For Fe13Sn3 (Pm-3m), the pressure is sought at which its volume per atom comes to 12.18 Å³, within 0.03 Å³, by means of PBEsol calculations performed with VASP. Calculations are available only at 0, 2.5, 5 and 10 GPa, so the answer can be given only in terms of these settings.

The search begins at 0 GPa, where the calculation yields 12.54 Å³. The present value is too high. Given that pressure lowers the volume per atom, the appropriate step is towards 2.5 GPa, and the run at that setting returned 12.35 Å³.

From a straight line through the last two results, the target should be reached at about 4.7 GPa, and the run at the nearest available setting, 5 GPa, yields 12.19 Å³. Since this agrees with the target of 12.18 Å³ within the tolerance, no further runs are needed.